## Ti2SiGeO8 (Imm2): setting volume per atom by biaxial strain in the (001) plane

Goal: find the biaxial strain in the (001) plane at which the volume per atom of Ti2SiGeO8 (Imm2) reaches 9.41 Å³, within 0.02 Å³. Calculations with rigid-ion Morse in LAMMPS 22 Jul 2025. Only -3, -2, -1 and 0 % are open for calculation.

The starting run, at 0 %, yields 9.67 Å³. Current result: too high. Because stretching a crystal usually gives it more volume, -2 % is the setting to try next. The run gives 9.42 Å³. That meets the target of 9.41 Å³ within tolerance. Search closed after two runs.